Among 14 crystals of two elements, one is to be found whose minimum direct gap equals 5.50 eV within a tolerance of 0.20 eV. The candidates are calculated one after another, with WC in FLEUR MaX-R8.1. The geometries were taken from an earlier relaxation carried out with LDA.

The search is guided by the mean atomic mass, which is known for each candidate and given in the table below.

```
candidate     structure  mean atomic mass (u)
ZnSe           wurtzite                    72
TiO2           P4_2/mnm                    27
RuAs2              Pnnm                    84
OsAs2              Pnnm                   113
HfO2           fluorite                    70
Na2S       antifluorite                    26
SiGe               P3m1                    50
SnF2           fluorite                    52
SiO2              Fd-3m                    20
BN             wurtzite                    12
CdSe        zinc blende                    96
SiGe           wurtzite                    50
TiO2           I4_1/amd                    27
CdF2           fluorite                    50
```

Earlier results for crystals of two elements show a tendency for a higher mean atomic mass to go with a smaller minimum direct gap, and this tendency guides the search.

For BN, taken first, the minimum direct gap comes out as 8.33 eV.

Since the result exceeds the target, the next candidate should have a higher mean atomic mass. SiGe (P3m1) is chosen (50 u), and 0.73 eV is obtained.

If the last two results are joined by a straight line, the target corresponds to a mean atomic mass of roughly 26 u. Among those not yet calculated, Na2S (26 u) is nearest, and the result is 2.60 eV.

This is too low, so a crystal with a lower mean atomic mass is taken next: SiO2, whose mean atomic mass is 20 u. It gives 5.61 eV.

This crystal is therefore the one sought, and the search is ended.